We want the pressure at which Ti2CuAuSi4 (P-4m2) has a lattice parameter c of 8.769 Å, with a tolerance of 0.020 Å. Each run is a MACE-MPA-0 calculation in MACE. The available settings are 0, 5, 10 and 15 GPa. Values between them cannot be run.

At 0 GPa, the first run gives 8.868 Å. At this point the result is too high. It is known that pressure usually shortens the lattice parameters. Applying this, the next setting is 10 GPa, and the run gives 8.655 Å.

A linear estimate from the last two runs puts the target near 4.6 GPa. We use the closest available setting, 5 GPa. It gives 8.764 Å. The value is close enough to the target of 8.769 Å, so no further run is needed.

Here are all the runs from the steps above, in the order in which they were made.

```
pressure (GPa),c (Å)
0,8.868
10,8.655
5,8.764
```